We search among 15 crystals of two elements for one with a minimum direct gap of 4.179 eV within 0.200 eV, computing one candidate after the other with rev-vdW-DF2 in Quantum ESPRESSO. Each candidate comes with a known mean atomic mass, listed below.

| candidate | mean atomic mass (u) |
|---|---|
| HgCl2 (Cmc2_1) | 90.5 |
| PbBr4 (P-43m) | 105.4 |
| HgI2 (Cmc2_1) | 151.5 |
| PbSe (rock salt) | 143.1 |
| PtI2 (P2_1/c) | 149.6 |
| RuSe2 (Pa-3) | 86.3 |
| SnF2 (P2_12_12_1) | 52.2 |
| SnSe (wurtzite) | 98.8 |
| CaCl2 (R-3m) | 37.0 |
| BeTe (R-3m) | 68.3 |
| Sb2S3 (Pnma) | 67.9 |
| As2O3 (Fd-3m) | 39.6 |
| MoSe2 (P6_3/mmc) | 84.6 |
| GeF2 (P2_12_12_1) | 36.9 |
| SnO (Cmce) | 67.4 |

Among crystals of two elements, a higher mean atomic mass mostly goes with a smaller minimum direct gap, according to earlier results. This guides our choice of candidates.

The search begins with CaCl2 and obtains 5.388 eV. The result exceeds the target. Next comes SnO, whose mean atomic mass is higher at 67.4 u, and it yields 1.673 eV. Fitting a straight line to the last two results places the target at a mean atomic mass of about 46.9 u. SnF2, at 52.2 u, is the closest of those left, and its result is 3.853 eV. A linear estimate from the last two results suggests a mean atomic mass of roughly 49.9 u. The closest remaining candidate is As2O3 (39.6 u), which yields 4.106 eV. That matches the target 4.179 eV within the tolerance, and the search stops at this crystal after four runs.